Dependence of the minimum optical phonon frequency of NbMo (Cmmm) on biaxial strain in the (100) plane

The aim is to find the biaxial strain in the (100) plane for which NbMo (Cmmm) has a minimum optical phonon frequency of 183 cm⁻¹, to within 1 cm⁻¹. Calculations with PBEsol, carried out in VASP, serve this purpose. For this purpose, computations are limited to the values -1.5, 0, +1.5 and +3 %.

At +1.5 %, the first run produces a value of 190 cm⁻¹. The value exceeds the target, but one run gives no indication of the direction to take. A second run at 0 % gives 196 cm⁻¹. A straight line fitted to the last two values meets the target at approximately +3.2 %. The run at +3 %, the setting closest to this estimate, returns 183 cm⁻¹. This agrees with the target within the tolerance, so no further calculation is required.